Which biaxial strain in its plane brings the film height of CdCl2 (single layer) to 2.844 Å, give or take 0.005 Å? Runs with PBE in CP2K settle it. The available runs cover -0.8, 0, +0.8 and +1.6 % and nothing in between.

The first run, at 0 %, gives 2.878 Å.

That is too high, and a single run does not show which way to go, so a second run follows at +0.8 %. It gives 2.846 Å. This result falls inside the tolerance, and the search stops here.